We are looking for a crystal among 9 crystals of space group Fdd2 that contain phosphorus whose band gap is 1.3 eV to within 0.1 eV. The band gap is calculated for one candidate after another, using LAK in VASP 6.6.1. The structures themselves come from an earlier relaxation with r2SCAN, not from the method used for the properties.

For each candidate we already know the mean atomic mass, as the following table shows.

```
candidate  mean atomic mass (u)
P2S5                      31.75
Sr3P4                     55.25
TaNb2P3                   76.61
HfP2S6                    48.09
Nb3AsP2                   69.26
P2Se5                     65.26
ZrP2S6                    38.39
P2O5                      20.28
TiP2S6                    33.58
```

Among crystals of space group Fdd2 that contain phosphorus, earlier results show that the band gap is mostly smaller when the mean atomic mass is higher. This guided which candidate we tried.

The first candidate is HfP2S6, and its band gap comes out as 2.9 eV.

That lies above the target, so we move to P2Se5, which has a higher mean atomic mass of 65.26 u. The calculation gives 1.0 eV.

That is too low. The next candidate should have a lower mean atomic mass, so we choose Sr3P4, with 55.25 u, and obtain 1.3 eV.

With this result the crystal meets the requirement, and the search stops.